# Matching a wanted electron affinity within films with (11-20) faces

Question: which of 13 films with (11-20) faces has an electron affinity of 3.4 eV, within 0.1 eV? The electron affinity is calculated one candidate at a time with revPBE in SIESTA. The crystal structures had been relaxed with PBEsol before these calculations. Known band gaps of the candidates, from earlier calculations:

```
candidate        crystal structure             film  band gap (eV)
ZrZnO3(11-20)                  R3c           10.6 Å            3.4
CaFeSO(11-20)               P6_3mc            7.5 Å            0.2
MgSnAs2(11-20)                 R3m            4.3 Å            1.4
MnCdTe2(11-20)               P-3m1            4.1 Å            0.7
Si5Sn(11-20)                  P3m1  6.0 Å, H-capped            1.5
AgInTe2(11-20)                 R3m            8.8 Å            0.2
ScAlN2(11-20)                 P3m1            6.7 Å            2.5
Hf2SN2(11-20)             P6_3/mmc            5.3 Å            1.4
VGaC2(11-20)                P6_3mc            6.6 Å            0.4
ScZnAlO4(11-20)                R3m            8.0 Å            3.4
HgCdSe2(11-20)                P3m1            4.3 Å            2.1
LuYO3(11-20)                  P3m1            5.4 Å            2.6
GaAl3N4(11-20)                P3m1            7.8 Å            2.6
```

Earlier results for films with (11-20) faces show that those with a larger band gap mostly have a smaller electron affinity. This guides the choice of the next candidate.

1. AgInTe2(11-20) is calculated first and gives 4.1 eV.
2. Too high. MgSnAs2(11-20), whose band gap is 1.4 eV, is larger in band gap and gives 3.9 eV.
3. Above target. Next is HgCdSe2(11-20), with a larger band gap of 2.1 eV: 3.5 eV.

The result is close enough to 3.4 eV, and the search ends with this crystal.